**Mn4Al5Co (P4/mmm): matching a target volume per atom by adjusting the biaxial strain in the (001) plane**

We want to find the biaxial strain in the (001) plane that brings the volume per atom of Mn4Al5Co (P4/mmm) to 13.032 Å³, give or take 0.008 Å³, using PET-OMat-S in UPET. Runs can be done at -0.5, 0, +0.5 and +1 %, but not at any setting in between or beyond.

We start at 0 % and get 12.935 Å³. The current result is too low. Given that stretching a crystal usually gives it more volume, the setting +1 % is the sensible next step, and it yields 13.035 Å³. That falls close enough to 13.032 Å³, and the search is done. Exactly 13.032 Å³ would correspond to about +0.970 %, interpolating between the runs.